Required share of S replaced by Se for a target mean nearest-neighbour distance in Mo2TeS3 (single layer)

We need the share of S replaced by Se that brings the mean nearest-neighbour distance of Mo2TeS3 (single layer) to 2.4361 Å, within 0.0050 Å. Runs are made with PET-OMAD-S in UPET 0.3.1. The calculations cover 0, 16.7, 66.7, 83.3 and 100 %. No other settings are available.

First run, at 100 %: 2.5442 Å.

Too high on the first run, which used an end setting. The remaining settings all lie on one side. Next: 66.7 %. Result: 2.4909 Å.

A linear estimate puts the target near 32 %. The run at 16.7 %, the nearest available, gives 2.4492 Å.

The last two points, joined by a straight line, hit the target near 1 %. Next run: 0 %. Result: 2.4378 Å.

The target was 2.4361 Å. This result is within the tolerance, so the search stops.